## Screening crystals that contain silicon for a given volume per atom

Which of 10 crystals that contain silicon has a volume per atom of 12.1 Å³, within 1.0 Å³? I calculate the volume per atom one candidate at a time with PBE in VASP 6.6.1.

For guidance, here is the mean atomic mass of each candidate, known beforehand.

```
candidate,mean atomic mass (u)
Rb2Si (rutile),66.34
HfSiF (P6_3mc),75.19
MnSi (rock salt),41.51
Si5N3 (P-43m),22.81
CsSi2 (Pnnm),63.03
Al3Si2F (R3m),26.02
MoSi2 (Cmmm),50.71
CdSiP2 (I-42d),50.61
MoSi7 (P1),36.57
NiSi (R-3m),43.39
```

Among crystals that contain silicon, a higher mean atomic mass has mostly gone with a larger volume per atom in earlier results. This guides which candidate I try next. The first candidate is MoSi7, and its volume per atom comes out as 15.6 Å³. That is too high, so I turn to a crystal with a lower mean atomic mass: Al3Si2F, at 26.02 u. It gives 20.6 Å³. Contrary to the rule of thumb, the result for Al3Si2F drifted away from the target. The mean atomic mass is not the only factor. With the value too high, the next candidate is Si5N3, with a lower mean atomic mass (22.81 u). It yields 12.2 Å³. That puts it within the tolerance of the target, so this is the crystal sought, found after three runs.